The question is which biaxial strain in the (001) plane brings the minimum direct gap of Ge2CO2 (I-4m2) to 1.47 eV, within 0.01 eV. Each run uses PBE+D3 in Quantum ESPRESSO 7.5. The search is limited to runs at -3, -2, -1 and 0 %.

Starting at -1 % gives 1.51 eV.
The value exceeds the target, and the right direction is not yet clear. At -3 %, the result is 1.62 eV.
The last two runs, joined by a straight line, point to about -0.3 %. 0 % is the closest available and gives 1.45 eV.
Between the neighbouring settings -1 % and 0 % the result passes 1.47 eV, yet neither result is within tolerance. Closest: 0 %, with 1.45 eV. Interpolating linearly gives about -0.3 %.